# Finding a wanted band gap among crystals of three elements

Which of 14 crystals of three elements has a band gap of 1.98 eV, to within 0.20 eV? We calculate the band gap one candidate at a time with PBE0 in VASP. The structures used here come from an earlier relaxation with PBE+D3(BJ). The mean atomic mass is already known for every candidate and is listed below.

```
candidate	structure	mean atomic mass (u)
SbI3Cl8	P-1	65.51
ZrSnSe4	P3m1	87.64
TiSnF8	Cmmm	31.86
ZrTiCl8	P2	42.27
Mg2CdCl6	P-31m	41.52
BiAsF10	P4/m	39.49
Hf2TeSe3	Cm	120.25
Mg2PBr	R3m	39.87
LiAlBr4	Cmmm	58.92
GaInTe2	P-6m2	109.94
Bi4Te3S3	R3m	131.49
GaInS2	P-6m2	62.17
MgCdCl4	C2/m	46.42
HfSeS	P3m1	96.51
```

Among crystals of three elements, a higher mean atomic mass has in earlier results mostly gone with a smaller band gap, and we use this to pick the next candidate.

1. We start with TiSnF8, which gives 6.57 eV.
2. This is too high, so we go to a crystal with a higher mean atomic mass: GaInTe2, whose mean atomic mass is 109.94 u. It gives 1.37 eV.
3. From the last two results, a linear estimate suggests a mean atomic mass of about 100.78 u. We take HfSeS, the nearest remaining crystal at 96.51 u, and get 1.92 eV.

The search ends here, since this crystal is the one sought.